Target: a uniaxial stress of -1.5 GPa (tolerance 0.2 GPa) for NiPt7Si7Ge (Pm), adjusted through the strain along [010] under uniaxial stress. Method: PET-OMat-S, UPET 0.3.1. Calculations are available only at -2.4, -1.2, +1.2 and +2.4 %.

A first run was made at +1.2 %. It gives 1.1 GPa. The result is too high. The side of the next step is fixed by the fact that more stretching needs more tensile stress, and the run at -1.2 % gave -1.4 GPa. The deviation from the target of -1.5 GPa is within the tolerance, and the search ends after two runs.